**Target formation energy: a search across crystals that contain vanadium**

The aim of this search is a formation energy of −0.61 eV/atom within 0.03 eV/atom among 13 crystals that contain vanadium. The formation energy of each candidate was calculated individually with PET-MAD-S 1.6 in UPET.

Earlier calculations provide the mean nearest-neighbour distance for each candidate, as listed in the following table.

\begin{tabular}{lrr}
\hline
candidate & structure & mean nearest-neighbour distance (Å) \\
\hline
HfVB2 & Pmc2\_1 & 2.08 \\
TaVN & P3m1 & 2.07 \\
VC & NiAs type & 2.10 \\
VMo2N3 & R32 & 2.13 \\
V2H & C222 & 1.77 \\
VB2 & P6/mmm & 1.91 \\
YVCu2Si4 & P4mm & 2.50 \\
ZrVSi2 & P2\_1/m & 2.50 \\
HfVSi2 & Pmmm & 2.62 \\
Ti2VCN2 & C2/m & 2.09 \\
HfVSi2 & P2\_1/m & 2.48 \\
V3W2MoSi3 & I4mm & 2.61 \\
TiV & WC type & 2.80 \\
\hline
\end{tabular}

I picked the next candidate using a trend seen in earlier results for crystals that contain vanadium, where those with a larger mean nearest-neighbour distance mostly also have a higher formation energy.

Starting with V3W2MoSi3, I obtain −0.22 eV/atom. Since the result exceeds the target, the next candidate has a smaller mean nearest-neighbour distance. I took YVCu2Si4 (2.50 Å) and obtained −0.32 eV/atom. A straight line through the last two results puts the target at a mean nearest-neighbour distance of about 2.18 Å. Of the remaining candidates, VMo2N3 comes nearest (2.13 Å), and it gives −0.78 eV/atom. Because this is too low, I picked HfVSi2 (P2_1/m) next, with a larger mean nearest-neighbour distance (2.48 Å). The calculation yields −0.59 eV/atom. With this result, the crystal meets the target value −0.61 eV/atom, and no further candidates were needed.